At which pressure does TaMo7 (C2/m) reach a mean nearest-neighbour distance of 2.707 Å, within 0.002 Å? We answer this with EAM calculations in LAMMPS. Any run has to use one of 0, 4, 8 and 16 GPa.

We start at 0 GPa and obtain 2.732 Å. Next comes 4 GPa, chosen because pressure usually brings the atoms closer together and the value so far is too high. This run gives 2.719 Å. Linearly, the last two runs point to about 7.7 GPa. Running at 8 GPa, the nearest available, yields 2.707 Å. That is close enough to the target of 2.707 Å, and the search stops here.